Here we search 13 sulfur vacancies for one with a defect formation energy of 1.63 eV, accepting a deviation of 0.10 eV. The calculations, made one candidate at a time, use PBE+D3(BJ) in VASP.

For each candidate, the maximum shift of a host atom is known from earlier calculations and is shown below.

| candidate | crystal structure | defect | max. shift of a host atom (Å) |
|---|---|---|---|
| TiMoS4 | P-6m2 | S vacancy (next to 3 Ti), cell of 23 atoms | 0.58 |
| WMoSe3S | P3m1 | S vacancy, cell of 23 atoms | 0.05 |
| W3MoTe4S4 | Pm | S vacancy (site 4 of 4), cell of 23 atoms | 0.15 |
| BiSb3Te3S3 | Cm | S vacancy (next to 2 Bi), cell of 29 atoms | 0.15 |
| MoSeS | P3m1 | S vacancy (site 4 of 4), cell of 35 atoms | 0.09 |
| CeZrS2O2 | R3m | S vacancy (next to 3 Ce), cell of 23 atoms | 0.05 |
| Mo2Se3S | P3m1 | S vacancy, −1% biaxial strain in the (0001) plane, cell of 23 atoms | 0.03 |
| Mo2SeS3 | P-3m1 | S vacancy (site 3 of 3), cell of 35 atoms | 0.08 |
| SeS | P2 | S vacancy (next to 2 Se), cell of 23 atoms | 0.43 |
| TaWS4 | P-6m2 | S vacancy (next to 3 W), cell of 23 atoms | 0.04 |
| WSeS | P3m1 | S vacancy (site 2 of 4), cell of 35 atoms | 0.04 |
| PdPtTe2S2 | Pm | S vacancy (next to 2 Pd and 1 Pt), cell of 23 atoms | 0.23 |
| W3MoS8 | Imm2 | S vacancy (site 4 of 4), cell of 23 atoms | 0.04 |

For sulfur vacancies, earlier results suggest a simple rule: where the maximum shift of a host atom is larger, the defect formation energy is mostly lower. We let this rule guide the search.

We begin with the S vacancy in Mo2SeS3. Its defect formation energy comes out as 3.33 eV. Because this is too high, the next run is for the S vacancy in SeS, a crystal with a larger maximum shift of a host atom (0.43 Å). It yields 1.16 eV. The result falls short of the target. Following the rule of thumb, we move to a smaller maximum shift of a host atom and calculate the S vacancy in PdPtTe2S2, whose maximum shift of a host atom is 0.23 Å. The result is 1.58 eV. This crystal therefore meets the target of 1.63 eV, and the search is complete. It took three runs.